# Finding the biaxial strain in the (010) plane that gives Cs4HBr2F (Cmmm) a chosen minimum direct gap

The question is at which biaxial strain in the (010) plane the minimum direct gap of Cs4HBr2F (Cmmm) reaches 3.498 eV, within 0.010 eV. We answer it with PBE calculations in VASP. For this question, only the settings -3.6, -2.4, -1.2 and 0 % are open to us in the runs.

The first run, at 0 %, gives 3.434 eV. We started at the edge of the range of settings, and the value obtained there falls short of the target. This leaves only one side open. The second step therefore takes -1.2 %, and the calculation returns 3.477 eV. The last change helped but did not go far enough. Going on to -2.4 % gives 3.525 eV. Result of the search: no setting found. Neighbouring settings -2.4 % and -1.2 % give values on either side of the target of 3.498 eV, and both are outside the tolerance. Closest setting: -1.2 %, at 3.477 eV. Linear estimate for the target: about -1.7 %.